Calculations with r2SCAN in VASP 6.6.1 are made for one candidate after another, to find which of 12 sheets that contain bromine has a band gap of 1.6 eV within 0.1 eV.

The mean nearest-neighbour distance of every candidate is known from previous calculations and is tabulated as follows.

\begin{tabular}{lr}
\hline
candidate & mean nearest-neighbour distance (Å) \\
\hline
Cu2IBr & 2.5079 \\
NbS2Br2 & 2.3936 \\
CuBrCl & 2.3233 \\
NbIBrO & 2.2965 \\
SbAsI3Br3 & 2.5953 \\
Cr2I3Br3 & 2.6043 \\
GeSnPBr & 2.5775 \\
PbIBr & 3.1159 \\
InBr & 2.9594 \\
CoBrCl & 2.4860 \\
ZnCo3Br8 & 2.5919 \\
TaIBrO & 2.3330 \\
\hline
\end{tabular}

For sheets that contain bromine, previous results indicate that the band gap is mostly larger where the mean nearest-neighbour distance is larger. Candidates are chosen accordingly.

The first candidate is PbIBr, whose band gap comes out as 3.1 eV. Since the result is too high, Cr2I3Br3 is chosen next for its smaller mean nearest-neighbour distance of 2.6043 Å. The result is 1.6 eV. This matches the target of 1.6 eV within the tolerance, so the search is complete.